Among 9 crystals that contain carbon, we seek one whose shear modulus is 154.02 GPa, to within 4.00 GPa. Runs in UPET with PET-OMat-S give the shear modulus candidate by candidate. From earlier calculations, the candidates have the following volumes per atom:

\begin{tabular}{lrr}
\hline
candidate & structure & volume per atom (Å³) \\
\hline
TiTa7C8 & Pmmm & 11.117 \\
WMoC & I4\_1md & 12.641 \\
NbSi4C5 & P3m1 & 11.268 \\
Zr6AlSiC4 & P-6m2 & 15.626 \\
TaVC2 & P4/mmm & 10.296 \\
TaSiC2 & R3m & 12.405 \\
ZrHf2BCN & Pm & 12.868 \\
Ta2W3CN4 & P3m1 & 10.684 \\
Cr2Mo2CN3 & P3m1 & 9.261 \\
\hline
\end{tabular}

The choice follows a trend seen in earlier results for crystals that contain carbon. Those with a larger volume per atom mostly have a lower shear modulus. The first calculation treats TiTa7C8 and yields 178.61 GPa. Since the value is too high, we choose WMoC, whose volume per atom is larger at 12.641 Å³. Its result is 158.09 GPa. From a straight line through the last two points, the target falls at a volume per atom of about 12.943 Å³. We take ZrHf2BCN (12.868 Å³), the nearest one left, and get 152.71 GPa. That is within the tolerance, so this crystal is the one sought. The search stops here.